Using PBE+rVV10L in VASP 6.6.1, we looked for the pressure at which the lattice parameter c of NiAgAsCl (R3m) comes to 22.651 Å, allowing a deviation of 0.008 Å. Calculations are available only at 0, 5, 10 and 20 GPa, so the answer is limited to these settings.

At 0 GPa, the starting point, the result is 22.815 Å. So far the result is too high. Because pressure usually shortens the lattice parameters, the search continued with 10 GPa and obtained 22.719 Å. By a linear estimate from the last two results the target lies near 17.1 GPa, so the next run was at 20 GPa, the closest available, giving 22.657 Å. The result falls within the tolerance, so no further runs are needed. In total the search took three runs.